We look for the biaxial strain in the (111) plane at which CsPbCl3 (cubic perovskite) has a strain normal to the plane of 1.04 %, within 0.20 %. The runs use PBEsol in Quantum ESPRESSO 7.5. The search is limited to -1.6, -0.8, +0.8 and +1.6 %. Runs at other settings are not possible.

We start at -1.6 %. The result is 2.26 %.

Because a crystal that is stretched in a plane usually gets thinner across it, a result that is too high calls for a move toward +0.8 %. That run gives -1.11 %.

A straight line through the last two points gives about -0.73 %. The nearest available setting is -0.8 %. It yields 1.13 %.

This lies within the tolerance of the target. The search took three runs.